The goal is a basal-plane lattice thermal conductivity at 300 K of 5.53 W/(m K) for SiO2 (P3_121), with a tolerance of 0.06 W/(m K). We vary the biaxial strain in the (0001) plane and calculate each case with PET-OMat-S+D3(BJ) in UPET. The choice is restricted. Runs are possible at -0.5, 0, +0.5 and +1 %, and not at values in between.

A first calculation at +0.5 % gives 5.69 W/(m K).

Too high. Since one run gives no direction, the next run is at +1 %, and it yields 5.41 W/(m K).

We have now tried +0.5 % and +1 %, which sit next to each other among the settings. Their results lie on either side of 5.53 W/(m K), but neither is close enough. The best we can report is +1 %, with 5.41 W/(m K). A straight line between the two points meets the target at roughly +0.79 %.